For TiB2 (P6/mmm), the shear modulus should reach 252 GPa, within 3 GPa. The share of Ti replaced by Sc needed is found with PBEsol in VASP. The choice is limited to 0, 33.3, 66.7 and 100 %, since runs are possible only there.

The first result, at 66.7 %, is 225 GPa. This is too low, and one run does not show which way to go, so a second run follows at 100 %. It gives 203 GPa.

The last two runs, joined by a straight line, point to about 26 %. At 33.3 %, the nearest available setting, the value is 252 GPa. That is close enough to 252 GPa. The search needed three runs in all.